**Screening crystals that contain tin by elastic constant C33**

We look for a crystal among 9 crystals that contain tin with an elastic constant C33 of 161.00 GPa, to within 10.00 GPa. Each candidate is calculated separately, using SevenNet-0 in SevenNet. The following table gives the mean nearest-neighbour distance for each candidate, as obtained in earlier calculations.

| candidate | structure | mean nearest-neighbour distance (Å) |
|---|---|---|
| CaSnSO2 | P4/mmm | 2.301 |
| SnSiO3 | R32 | 1.911 |
| Hf2SiSnO8 | I-4m2 | 1.853 |
| CaSnS2 | R-3m | 2.890 |
| CuAgHgSnTe4 | I-4 | 2.686 |
| Mg2SiSnSb4 | I-4 | 2.706 |
| NiAgSn2 | P-3m1 | 2.662 |
| Au5PdSn6 | P-3m1 | 2.845 |
| ZrTiSiSnO8 | I-4m2 | 1.849 |

Among crystals that contain tin, a larger mean nearest-neighbour distance has mostly gone with a lower elastic constant C33 in earlier results, and the search uses this to choose the next candidate.

The search begins with NiAgSn2, whose elastic constant C33 is 100.22 GPa. That is too low, so the next candidate has a smaller mean nearest-neighbour distance: SnSiO3, with 1.911 Å. It gives 248.70 GPa. A linear estimate based on the last two results points to a mean nearest-neighbour distance of about 2.355 Å. The nearest candidate still available is CaSnSO2, with 2.301 Å. It gives 165.22 GPa. This crystal therefore meets the target of 161.00 GPa, and the search is complete after three runs.